The task is to find which of 12 crystals that contain zirconium has a formation energy of -1.1441 eV/atom, within 0.0400 eV/atom. The formation energy is calculated for one candidate at a time with PET-OMat-S in UPET. The table below lists the mean nearest-neighbour distance of every candidate, as known from earlier calculations.

| candidate | mean nearest-neighbour distance (Å) |
|---|---|
| ZrHfNi2Si4 (Pm) | 2.4636 |
| ZrWSn2Se4S4 (C2/m) | 2.5526 |
| Zr5HfN6 (P-6m2) | 2.2916 |
| ZrSi2N3 (P-3m1) | 2.0105 |
| ZrHf2Si2N5 (I4/mmm) | 2.0154 |
| ZrVN2 (P3m1) | 2.1680 |
| ZrTaCN (R3m) | 2.2410 |
| Zr2Hf4C5N (Cm) | 2.3074 |
| ZrTi2VSi6Ge2 (C2) | 2.5515 |
| Zr3TaSi8 (C222) | 2.6241 |
| ZrTa2IrSi4 (Pm) | 2.5174 |
| ZrGa2 (Cmmm) | 2.7929 |

For crystals that contain zirconium, earlier results suggest that the formation energy is mostly higher when the mean nearest-neighbour distance is larger. The choice of candidates follows this trend.

1. The first candidate is ZrGa2, and its formation energy comes out as -0.5670 eV/atom.
2. Too high, so we choose a smaller mean nearest-neighbour distance. The next candidate is ZrHfNi2Si4 (2.4636 Å), which gives -0.5840 eV/atom.
3. The result is above the target. We move to a crystal with a smaller mean nearest-neighbour distance, ZrVN2 at 2.1680 Å, and obtain -1.3572 eV/atom.
4. Fitting a straight line to the last two results places the target at a mean nearest-neighbour distance of about 2.2495 Å. ZrTaCN, at 2.2410 Å, is the closest of those left, and its result is -1.1563 eV/atom.

That settles it after four runs: this crystal is the one we were looking for.